Out of 10 crystals that contain silicon, I want one whose Fermi velocity comes to 9.78 ×10⁵ m/s within 0.20 ×10⁵ m/s. The calculations use HSE06 in the unnamed plane-wave code, and I do them for one candidate at a time.

Known values of the mean atomic mass for all candidates:

```
candidate     structure  mean atomic mass (u)
CoPtSi     half-Heusler                  94.0
Cu3Si            I4/mmm                  54.7
PtSiGe     half-Heusler                  98.6
Cd2Si      antifluorite                  84.3
Pt2Si            I4/mmm                 139.4
TiSi          NiAs type                  38.0
Ni3Si        Cu3Au type                  51.0
NiIrSi2            Pmm2                  76.8
Zn2Si      antifluorite                  52.9
PtSi2          fluorite                  83.8
```

Earlier results for crystals that contain silicon show that those with a higher mean atomic mass mostly have a higher Fermi velocity. I used this to guide the choice.

The first candidate is NiIrSi2, with a Fermi velocity of 7.04 ×10⁵ m/s.

That is too low, so the next candidate should have a higher mean atomic mass. I chose PtSiGe, whose mean atomic mass is 98.6 u. It gives 10.95 ×10⁵ m/s.

A linear estimate from the last two results points to a mean atomic mass near 92.1 u. The closest remaining crystal is CoPtSi, at 94.0 u, which gives 9.43 ×10⁵ m/s.

After three runs, I have no candidate to propose. The results and the rule I followed point to a mean atomic mass between 94.0 u and 98.6 u for the wanted crystal, yet every untried candidate lies outside that range. Of the crystals computed, CoPtSi came closest, with 9.43 ×10⁵ m/s.